This search targets a transverse strain of 0.44 % (within 0.08 %) for TaW (Amm2) by varying the strain along [100] under uniaxial stress. All runs use PBE in VASP. The settings available to me were -2.4, -1.2, +1.2 and +2.4 %, and I have no results in between.

A first calculation at +1.2 % results in -0.41 %. At this point my result was too low. It is known that a crystal that is stretched in one direction usually shrinks across it, so the next setting I chose was -1.2 %, and it yielded 0.39 %. The result agrees with 0.44 % within the tolerance, which concluded the search. In total I made two runs.